Data on crystals of space group C2/m that contain chlorine: selection by volume per atom

Sought: a crystal among 8 crystals of space group C2/m that contain chlorine whose volume per atom is 25.71 Å³, within 0.30 Å³. The volume per atom is obtained with PBE+D4 in CP2K 2026.2, for one candidate at a time.

The mean atomic mass of each candidate is already known and is listed below.

| candidate | mean atomic mass (u) |
|---|---|
| AuBiCl4 | 91.3 |
| NaAg4Cl5 | 63.2 |
| LiBiCl4 | 59.6 |
| AgBiCl4 | 76.4 |
| Ba4P2ClF | 83.2 |
| CaMgCl4 | 34.4 |
| LiAg4Cl5 | 61.6 |
| CuBiCl4 | 69.1 |

The choice was guided by earlier results for crystals of space group C2/m that contain chlorine, in which the volume per atom is mostly larger where the mean atomic mass is higher.

For the first candidate, AgBiCl4, a value of 27.53 Å³ is found. With the result too high, CuBiCl4 is taken next, as its mean atomic mass of 69.1 u is lower. It gives 25.50 Å³. The target of 25.71 Å³ is matched within the tolerance by this crystal, and the search was closed after two runs.